Control of the band gap of AlN (zinc blende) by way of the biaxial strain in the (111) plane

At which biaxial strain in the (111) plane does the band gap of AlN (zinc blende) reach 3.205 eV, within 0.010 eV? Calculations with PBE in SIESTA are used to find out. The accessible settings are limited to 0, +0.75, +1.5 and +2.25 %.

At 0 %, the starting point, the result is 3.293 eV. A value too high at the extreme setting leaves settings on one side only. Of these, +1.5 % comes next. Its result is 3.168 eV. A linear estimate from the last two results puts the target near +1.06 %. The closest setting available, +0.75 %, gives 3.231 eV. No setting meets the tolerance. The target of 3.205 eV lies between the results for +0.75 % and +1.5 %, which are neighbouring settings, but neither result is close enough. The closer is +0.75 %, with 3.231 eV. A straight line between the two results reaches the target at about +1.06 %.